The question is at which thickness of a film with (001) faces the electron affinity of BaS (rock salt) reaches 2.13 eV, within 0.01 eV. We answer it with PBE calculations in VASP. Runs exist for 9.6, 12.9, 16.1 and 19.3 Å. Those are the only settings we can pick from.

Our first setting is 9.6 Å, and it gives 2.02 eV. So the opening run was at the edge of the range, and it gave too low a value. There is no room to go further out, which means every remaining candidate is on one side. We take 16.1 Å next and get 2.11 eV. That went the right way without reaching the target. Going further, to 19.3 Å, gives 2.13 eV. That meets the target of 2.13 eV within the tolerance. The search took three runs in total.